Goal: a mean nearest-neighbour distance of 2.1018 Å (tolerance 0.0006 Å) for ZnIn2O4 (spinel), by adjusting the strain along [111] under uniaxial stress. Method: PBE in VASP. Calculations can be carried out at -1, 0, +1 and +2 % and at no other setting.

I started at 0 % and obtained 2.1003 Å. The value so far is too low. Since stretching a crystal usually moves its atoms apart, I moved to +2 %, which gave 2.1067 Å.

Since 0 % and +2 % bracket the target, I tried +1 %, between them, and got 2.1035 Å. This search stops without a setting that meets the tolerance. The target of 2.1018 Å falls between the results of the adjacent settings 0 % and +1 %, and neither is close enough. The best available is 0 %, which gave 2.1003 Å. A linear estimate between them places the target at about +0.5 %.